This entry searches 15 crystals of space group C2/m for one with a mean nearest-neighbour distance of 2.2097 Å, within 0.0300 Å. Candidates are calculated one by one with PBEsol in Quantum ESPRESSO.

The mean atomic mass is known for all candidates and is given here.

```
candidate    mean atomic mass (u)
Ni2PdPt                    104.72
Mg2ZnCdSe4                  67.79
Na3In2CoO6                  37.79
Hf5TiC6                     84.37
Pb2OF5                      65.67
Hf3GeO8                     61.34
Ta3Nb2C5                    78.87
TlCu2Se2O10                 43.29
Ir3WO8                      74.04
Mg3CdF8                     28.11
Sr2HfRuO6                   55.08
W2Mo3                      131.11
Ta2CdO6                     63.37
Sn3Sb2Te6                  124.11
Hf4Ti4C5                    74.27
```

Trend for crystals of space group C2/m: higher mean atomic mass, mostly larger mean nearest-neighbour distance. Used to guide the search.

The search starts with Pb2OF5. The result is 2.1075 Å. That is too low. So the next candidate has a higher mean atomic mass: Ir3WO8, with 74.04 u. It gives 1.9607 Å. The rule of thumb fails for Ir3WO8. Its result lies further from the target. Other things than the mean atomic mass matter too. Search continues. We are below the target and move to Hf5TiC6, whose mean atomic mass of 84.37 u is higher. This gives 2.2585 Å. A straight line through the last two points meets the target near a mean atomic mass of 82.68 u. Among those left, Ta3Nb2C5 is nearest with 78.87 u. Its result is 2.2129 Å. This is the crystal searched for. The search ends.